## A worked search: matching a target density of states near the Fermi level among crystals of space group P3m1

Which of 10 crystals of space group P3m1 has a density of states near the Fermi level of 0.352 states/eV per atom, within 0.010 states/eV per atom? We calculate the density of states near the Fermi level with PBE in GPAW 26.7.0, one candidate at a time. The geometry of each crystal comes from an earlier relaxation with LDA, a separate method.

The table below gives the mean atomic mass of each candidate, which we know beforehand.

| candidate | mean atomic mass (u) |
|---|---|
| CdSiAs2 | 72.6 |
| AlGa3AsN3 | 44.1 |
| AlCoTeSe | 73.1 |
| AlGa3SbN3 | 50.0 |
| Si3Ge3C2 | 40.8 |
| AlGa3PN3 | 38.6 |
| CdSiSb2 | 96.0 |
| HfMoAsC | 90.3 |
| TiTaNbC3 | 59.6 |
| TaNbWP3 | 91.8 |

Earlier results for crystals of space group P3m1 show that those with a higher mean atomic mass mostly have a higher density of states near the Fermi level. We can use this to guide our choice.

Our first calculation is for CdSiSb2, with a result of 0.427 states/eV per atom. Too high. The next candidate should have a lower mean atomic mass, so we take TaNbWP3, at 91.8 u, and get 0.353 states/eV per atom. This lies within the tolerance, so the search ends with this crystal.